Our goal: tune the pressure until the volume per atom of MgPbS2 (P3m1) comes to 25.40 Å³, to within 0.20 Å³. Each run is a PBEsol calculation done in GPAW 26.7.0. Keep in mind that runs are possible only at 0, 2, 4 and 8 GPa, and at no other setting.

At 0 GPa, our first calculation comes out at 27.69 Å³. The value so far is too high. We know that pressure lowers the volume per atom, so the next setting should be on the side this points to. That is 4 GPa, and it gives 25.44 Å³. That is within the tolerance of the target, so the search ends here.